Calculations with LDA, run in GPAW, are used to locate the biaxial strain in the (001) plane at which the minimum direct gap of YNbSiGeS8 (I-4m2) comes to 0.815 eV, with a tolerance of 0.005 eV. Calculations are available at -3, -2, -1 and 0 % and at no other settings.

The search opens with a run at 0 %, which gives 0.756 eV. Too low a value from the first run, made at the end of the available range, leaves only one direction open. The next run therefore uses -2 % and gives 0.816 eV. That is close enough to the target of 0.815 eV, so no further run is needed.